## Search over the biaxial strain in the (11-20) plane for a target density of HgTe (wurtzite)

To locate the biaxial strain in the (11-20) plane giving a density of 8.031 g/cm³ (within 0.010 g/cm³) for HgTe (wurtzite), a series of Stillinger-Weber calculations was run in LAMMPS 22 Jul 2025. The grid of settings comprised -1.5, -0.75, 0, +0.75 and +1.5 % only.

The initial setting was -1.5 %, giving 8.205 g/cm³. The result was too high. It is known that stretching a crystal usually lowers its density. The search therefore moved to -0.75 %, and this run gave 8.145 g/cm³. A straight line through the last two runs reached the target at about +0.67 %. The nearest available setting was +0.75 %, which gave 8.027 g/cm³. This was within the tolerance, and the search ended.